**Finding the share of Na replaced by Cs that gives NaCl (rock salt) a chosen longitudinal speed of sound**

Let me now determine at which share of Na replaced by Cs the longitudinal speed of sound of NaCl (rock salt) equals 3.39 km/s to within 0.09 km/s. I calculate it with PBEsol, running VASP 6.6.1. I can only run the calculation at 0, 25, 50, 75 and 100 %, so I will restrict the search to these settings.

To start, I take 50 % and get 3.22 km/s. The value is too low. With only one run I cannot yet tell in which direction to move, so I make a second run at 75 %, which gives 2.88 km/s. Wrong direction, then. At 25 %, on the other side, the result is 3.68 km/s. I end the search without a match. Settings 25 % and 50 % bracket 3.39 km/s, yet both miss it by more than the tolerance. I report 50 %, the closer one, with 3.22 km/s, and note that linear interpolation puts the target near 41 %.